Among 9 crystals of three elements, we searched for one with a density of 5.7 g/cm³, within 0.1 g/cm³, calculating one candidate at a time with CP2K at the optB88-vdW level.

The table below gives the known mean atomic mass for all candidates.

```
candidate,structure,mean atomic mass (u)
CuSbS2,R3m,62.4
Nb2PdS6,C2/m,53.8
HfWSe4,Cm,113.0
GaAuS2,I-42d,82.7
GeSn2C,P-4m2,80.5
HfBrN,Pmmn,90.8
W3MoS8,Imm2,75.3
ScAgO2,R-3m,46.2
K2PtC2,P-3m1,59.5
```

For crystals of three elements, earlier results indicate that the density is mostly higher where the mean atomic mass is higher. We use this to guide the choice.

Calculated first, K2PtC2 has a density of 4.2 g/cm³. With the result below the target, we turned to GeSn2C, whose mean atomic mass of 80.5 u is higher, and found 5.8 g/cm³. GeSn2C reaches 5.8 g/cm³ and thus meets the target, after a total of two runs.